The task is to find which of 14 crystals that contain germanium has a band gap of 0.37 eV, within 0.09 eV. The band gap is calculated for one candidate at a time, with PBE+D3(BJ) in VASP 6.6.1.

Each candidate already has a calculated formation energy. The values are as follows.

```
candidate,formation energy (eV/atom)
MgGe2O5 (Cmcm),-1.951
CdGeBr6 (R3),-0.819
CaGe2 (CdI2 type),-0.531
GeSn3SeS7 (P3m1),-0.445
Hf2SiGeTe8 (Cm),-0.446
GePbAs2 (P3m1),0.137
Si3GeSnC3 (P3m1),0.294
ScInGeS (P3m1),-0.701
MgGeI2O2 (Pmm2),-1.401
BeGeS3 (R3m),-0.547
GePbCl6 (P312),-0.989
ZrGePb2O6 (Amm2),-1.998
TiGePTe2 (R3m),-0.359
SiGe5AsP5 (Cm),-0.032
```

Earlier results for crystals that contain germanium show a trend. Those with a higher formation energy mostly have a smaller band gap. This guides the choice. The rule applies only to crystals that contain germanium. The opening candidate is GePbAs2, with a result of 0.00 eV. This lies below the target. The search moves to a lower formation energy. The candidate is SiGe5AsP5 (-0.032 eV/atom), and it gives 0.35 eV. The match is found. The search ends here, after two runs.